### Searching over pressure for a target elastic constant C13 in ZnS (wurtzite)

Using PET-OMAD-S in UPET, I searched for the pressure that brings the elastic constant C13 of ZnS (wurtzite) to 63.9 GPa, within 2.0 GPa. Runs can be done at 0, 2.5, 5 and 10 GPa and at no other setting.

I began with a run at 10 GPa and got 86.2 GPa. Starting from the extreme setting gave a result above the target, so there was only one direction left to go. I moved to 5 GPa, and the result was 64.2 GPa. Since this lies within the tolerance, no further runs were needed. The search took two runs in total.